### Si4PbC5 (R3m): reaching a target elastic constant C11 by varying the share of Si replaced by Ge

We want to find the share of Si replaced by Ge at which the elastic constant C11 of Si4PbC5 (R3m) reaches 366.1 GPa, within 3.0 GPa. To answer this, we run PET-OMat-S calculations in UPET 0.3.1. The settings open to us are limited to 0, 25, 50 and 100 %, so only these can be considered.

We start with 50 % and obtain 339.9 GPa. The value is below the target. With only one run we cannot yet tell the direction, so we try 100 % next, which gives 303.9 GPa. By a linear estimate through the last two runs, the target lies near 14 %. The run at 25 %, the nearest available setting, gives 349.9 GPa. We moved in the right direction but did not go far enough. The next run is at 0 %, further on, and gives 367.4 GPa. The result is within the tolerance of the target value, so no further runs are needed. In total the search took four runs. Between the runs, a value of exactly 366.1 GPa would be expected at roughly 1.9 %.